**Finding a crystal with the wanted elastic constant C33 among crystals of space group I4/mmm that contain manganese**

The question is which of 8 crystals of space group I4/mmm that contain manganese has an elastic constant C33 of 334.7 GPa, within 6.0 GPa. I calculated candidates one at a time using MACE-MPA-0 in MACE 0.3.16. I collected the mean nearest-neighbour distance of the candidates from earlier calculations in this table:

```
candidate  mean nearest-neighbour distance (Å)
ZrMn4Al8                                2.5769
TiMn4Al8                                2.5526
Mn3Cd2O5                                2.2712
HfMn4Al8                                2.5698
KMn2As2                                 2.6090
BaMnBiP                                 2.8667
V7Mn                                    2.5501
SrMnPb2                                 3.1101
```

I chose the next candidate using a trend from earlier results for crystals of space group I4/mmm that contain manganese: where the mean nearest-neighbour distance is larger, the elastic constant C33 is mostly lower.

I began with KMn2As2 and got 52.6 GPa. Below the target, so I went to a smaller mean nearest-neighbour distance. V7Mn (2.5501 Å) gives 335.0 GPa. This crystal is the match, and the search is finished after two runs.